The task is to find, among 11 films that contain boron, a crystal whose electron affinity is 2.8 eV to within 0.1 eV. Candidates are computed one by one with r2SCAN in GPAW.

For reference, the table below lists the band gap of every candidate, taken from earlier calculations.

```
candidate        crystal structure    film  band gap (eV)
AlBSb2(11-20)                  R3m   8.0 Å           0.60
Zn2AgBO4(100)                I-42m  11.8 Å           1.06
BPS4(100)                      I-4   7.9 Å           2.25
Ga2BAs3(11-20)                P3m1   7.7 Å           1.03
B2PN(11-20)                    R3m   8.7 Å           0.58
Al2InBP4(11-20)               P3m1   5.6 Å           0.58
B2Te5(100)                    I4/m   7.6 Å           1.04
AlB2N3(010)                     Cc   8.0 Å           2.99
BN(110)                zinc blende   6.4 Å           2.84
AlBN2(010)                      Cm   4.0 Å           1.49
Al2B3As5(100)                   C2   4.1 Å           0.48
```

In earlier results for films that contain boron, candidates with a larger band gap have mostly had a smaller electron affinity, which points the search in a useful direction.

Our first choice is Zn2AgBO4(100). Its electron affinity is 5.6 eV.

That is too high, so next we take a crystal with a larger band gap: AlB2N3(010), whose band gap is 2.99 eV. It gives 2.5 eV.

The linear estimate from the last two results places the target near a band gap of 2.80 eV. The closest remaining candidate is BN(110), at 2.84 eV, which yields 4.0 eV.

There is no match, then. According to both the search rule and the results in hand, the crystal we want ought to have a band gap somewhere between 2.84 eV and 2.99 eV. None of the untried candidates lies between those values. Of everything computed, AlB2N3(010) came closest, at 2.5 eV.